# Search over strain along [110] under uniaxial stress for a wanted uniaxial stress of Fe2Co3Cu3 (P-4m2)

Which strain along [110] under uniaxial stress gives Fe2Co3Cu3 (P-4m2) a uniaxial stress of -1.226 GPa within 0.300 GPa? Runs with EAM in LAMMPS 22 Jul 2025 answer this. Only the settings -2, -1, +1 and +2 % are available for runs.

Run 1 at -2 %: -3.175 GPa.

The value so far is too low. Since more stretching needs more tensile stress, the next setting is -1 %, which gives -1.407 GPa. The search is complete after two runs, as this result lies within tolerance.